### The pressure at which InCuO2 (R-3m) reaches a target band gap

The aim is to find the pressure that brings the band gap of InCuO2 (R-3m) to 0.545 eV within 0.009 eV. We calculate this with PBE in GPAW. All crystal structures are relaxed beforehand with PBEsol. We compute this quantity only at 0, 3, 6 and 9 GPa.

A first calculation at 0 GPa gives 0.411 eV.

The search starts at one end of the range, where the value turns out too low. The remaining settings all lie on one side, and the run with 6 GPa returns 0.543 eV.

With this value inside the tolerance around the target of 0.545 eV, the search concludes.